**Looking for a crystal with a chosen Debye temperature among crystals that contain vanadium**

The question here was which of the 11 crystals that contain vanadium reaches a Debye temperature of 922 K to within 20 K. I used LDA in SIESTA 5.4.2 and calculated the candidates one after the other.

I started from the known mean atomic mass of the candidates, listed below.

| candidate | mean atomic mass (u) |
|---|---|
| VRuSi (half-Heusler) | 60.03 |
| Sr2VAlO6 (Fm-3m) | 34.92 |
| NbVN2 (P-3m1) | 42.97 |
| VFeSb (half-Heusler) | 76.18 |
| VAl3 (I4/mmm) | 32.97 |
| TiVN2 (P-3m1) | 31.71 |
| VIrSi (half-Heusler) | 90.42 |
| VFe3 (Cu3Au type) | 54.62 |
| TaVN2 (P-3m1) | 64.98 |
| VC (rock salt) | 31.48 |
| VMn (CsCl type) | 52.94 |

My choice was guided by a trend in earlier results for crystals that contain vanadium: those with a higher mean atomic mass mostly have a lower Debye temperature.

The search started with VAl3, whose Debye temperature turned out to be 725 K. Since the result was below the target, I moved to a lower mean atomic mass and tried VC (31.48 u), which gave 994 K. To bring the result down, I went to TiVN2, which has a higher mean atomic mass (31.71 u). Its result was 933 K. This crystal matches the target of 922 K within the tolerance, which ended my search.